Finding the biaxial strain in the (111) plane that gives AsTe (rock salt) a chosen mean nearest-neighbour distance

We want to find the biaxial strain in the (111) plane at which AsTe (rock salt) has a mean nearest-neighbour distance of 2.924 Å, give or take 0.001 Å. To do so, we run calculations with LDA in CP2K. Only the following settings can be computed: -1, -0.5, 0, +0.5 and +1 %.

We begin at 0 %, which gives 2.918 Å. The value so far is too low. Since stretching a crystal usually moves its atoms apart, the next setting to try is +0.5 %, on the side this points to. It gives 2.921 Å. Drawing a straight line through the two most recent results points to about +1.00 %. We take the closest setting, +1 %, and get 2.924 Å. The target of 2.924 Å has now been reached closely enough, and the search finishes after three runs.